Selecting from films with (10-10) faces on the basis of electron affinity

From a pool of 11 films with (10-10) faces, one candidate at a time is calculated with PBEsol in GPAW, with the goal of finding an electron affinity of 4.11 eV to within 0.08 eV. The calculations employ structures relaxed in advance with r2SCAN.

The band gap of each candidate, known from earlier calculations, is listed below.

| candidate | crystal structure | film | band gap (eV) |
|---|---|---|---|
| ZnHgS2(10-10) | P6_3mc | 6.8 Å | 0.98 |
| MgCd5SeS5(10-10) | P31m | 18.6 Å | 1.55 |
| Cd3TeSe2(10-10) | P6_3mc | 7.6 Å | 1.13 |
| ZnSe(10-10) | wurtzite | 13.8 Å | 1.60 |
| BN(10-10) | wurtzite | 11.0 Å | 3.77 |
| KAlMo2O8(10-10) | P-3m1 | 4.9 Å | 0.40 |
| ZnO(10-10) | wurtzite | 5.7 Å | 1.30 |
| KBiS2(10-10) | R-3m | 7.2 Å | 0.16 |
| SiC(10-10) | wurtzite | 5.3 Å, H-capped | 3.48 |
| CsCdBr3(10-10) | P6_3/mmc | 13.2 Å | 3.01 |
| HgSe(10-10) | P3_121 | 9.8 Å | 1.24 |

The choice of candidates is guided by the observation, from earlier results for films with (10-10) faces, that a larger band gap tends to coincide with a smaller electron affinity. SiC(10-10) is calculated first and gives 1.46 eV. Since the result lies below the target, the next candidate should have a smaller band gap. The choice is ZnHgS2(10-10) (0.98 eV), giving 4.65 eV. A linear estimate from the last two results suggests that the target corresponds to a band gap near 1.40 eV. The nearest remaining candidate is ZnO(10-10), with 1.30 eV, which yields 4.61 eV. Since the result lies above the target, the next candidate should have a larger band gap. The choice is ZnSe(10-10) (1.60 eV), giving 4.10 eV. The target is reproduced within the tolerance, and this crystal is accordingly selected.